Searching crystals that contain cadmium for a crystal with a wanted band gap

Which of 10 crystals that contain cadmium has a band gap of 1.8 eV, within 0.1 eV? We calculate the band gap one candidate at a time with PBEsol in Quantum ESPRESSO 7.5.

From earlier calculations, the candidates have the following values of formation energy.

| candidate | formation energy (eV/atom) |
|---|---|
| CdGeN2 (R3m) | 0.21 |
| Mg2BeCd4Se7 (R3m) | -0.72 |
| CdSb4 (P2_1/c) | 0.09 |
| Cd4Te3Se (R3m) | -0.40 |
| Li2Ta2CdO7 (I4/mmm) | -2.40 |
| Al2CdS2O2 (Imma) | -1.57 |
| CdHg3Te4 (Cm) | -0.18 |
| BeCdSeS (Pmm2) | -0.69 |
| SrCd2Sb2 (P-3m1) | -0.50 |
| Sr2InTlCd4 (R-3m) | -0.26 |

Since earlier results for crystals that contain cadmium mostly pair a higher formation energy with a smaller band gap, we choose candidates accordingly.

Starting with Cd4Te3Se, we obtain a band gap of 0.3 eV. Since the value falls short, we try Li2Ta2CdO7, whose formation energy is lower at -2.40 eV/atom. It gives 1.9 eV. The search ends here, since this crystal is the one that matches 1.8 eV.